The aim is a maximum zone-centre phonon frequency without LO shift of 134.2 cm⁻¹ (within 3.0 cm⁻¹) among 9 crystals of the Cu3Au type. rev-vdW-DF2 calculations in CP2K 2026.2 treat one candidate at a time. From earlier calculations, the bulk modulus of every candidate is already known and is given in the following table.

| candidate | bulk modulus (GPa) |
|---|---|
| InIr3 | 258.4 |
| LaPb3 | 46.5 |
| Al3Rh | 135.7 |
| YPd3 | 137.0 |
| AgPt3 | 218.0 |
| GaIr3 | 283.9 |
| LaPd3 | 116.4 |
| LaSn3 | 52.4 |
| TaPd3 | 218.9 |

For crystals of the Cu3Au type, earlier results show that a higher bulk modulus mostly goes with a higher maximum zone-centre phonon frequency without LO shift. This trend guides the choice of the next candidate.

For TaPd3, the first candidate, the calculated maximum zone-centre phonon frequency without LO shift is 206.5 cm⁻¹.

Next is LaPd3, whose bulk modulus of 116.4 GPa is lower. Its result is 161.4 cm⁻¹.

Next comes LaSn3, whose bulk modulus of 52.4 GPa is closest to the linear estimate of 54.6 GPa. Its result is 133.1 cm⁻¹.

This crystal is the one sought, and the search ends after three runs.